## Screening crystals that contain silver for a target band gap

We look among 9 crystals that contain silver for one with a band gap of 2.7 eV, within 0.1 eV. The band gap is calculated for one candidate at a time, with PBE0@PBE in GPAW 26.7.0. Before these calculations, all structures had been relaxed with PBE. For each candidate, the known mean atomic mass is given below.

```
candidate   structure  mean atomic mass (u)
Ag2S            Pn-3m                    83
CsKAgSbCl6      F-43m                    61
AgBr        rock salt                    94
Ta2AgHO6           R3                    57
AlGaAg2Te4        I-4                   103
Na4AgCl5         Immm                    38
Li2AgBr3         C2/m                    60
AgI         rock salt                   117
AgCl        rock salt                    72
```

This trend holds for crystals that contain silver in earlier results: a higher mean atomic mass mostly means a smaller band gap. It guides the next choice.

For Li2AgBr3, the first candidate, the band gap is 4.7 eV. This is too high, so a crystal with a higher mean atomic mass is next: AlGaAg2Te4, with 103 u. It gives 2.0 eV. A linear estimate from the last two results points to a mean atomic mass near 92 u. The closest remaining candidate is AgBr (94 u). Its result is 2.7 eV. It meets the target within the tolerance. The search ends after three runs.